# Looking among crystals that contain scandium for a set shear modulus

The search covers 11 crystals that contain scandium, looking for a shear modulus of 214.2 GPa give or take 5.0 GPa. Each candidate is calculated in turn, with MACE-MPA-0 in MACE 0.3.16. The volume per atom of every candidate is already known from earlier calculations. The values are these.

| candidate | structure | volume per atom (Å³) |
|---|---|---|
| ScFe2BiO6 | R3 | 12.260 |
| ScZr3 | Cu3Au type | 23.143 |
| Mg2Sc2AlGaO8 | Pm | 11.329 |
| ScTi6Nb | P-6m2 | 17.862 |
| ScTaB4 | Pmmm | 9.538 |
| YSc4N5 | C2/m | 12.229 |
| LaScTa2O8 | P2 | 13.165 |
| ScFeBi2O6 | R-3 | 13.660 |
| ScInAg2O4 | P-3m1 | 14.864 |
| ScHf3Al2Ga2 | C2/m | 18.518 |
| Sc2GaInO6 | P-6m2 | 12.411 |

For crystals that contain scandium, earlier results link a larger volume per atom with a lower shear modulus in most cases. That trend steers the choice of candidate.

1. The search starts with ScTi6Nb, whose shear modulus comes out at 23.6 GPa.
2. Too low. The next candidate should have a smaller volume per atom, so ScTaB4 (9.538 Å³) is tried. It gives 214.2 GPa.

The crystal matches the target of 214.2 GPa, so no further crystals need checking.